### Strain along [001] under uniaxial stress required for a target minimum direct gap in ScGaIn2N4 (Cmmm)

Calculations with PBE, carried out in Quantum ESPRESSO, were used to determine the strain along [001] under uniaxial stress at which the minimum direct gap of ScGaIn2N4 (Cmmm) equals 0.43 eV within 0.01 eV. The search is restricted to the computed settings, namely 0, +0.75, +1.5 and +2.25 %.

A first calculation at 0 % gives 0.52 eV. The search began at the end of the range of settings. That result exceeded the target, which leaves settings in only one direction. Accordingly, +1.5 % followed, with a result of 0.43 eV. This is within the tolerance, and the search ends here.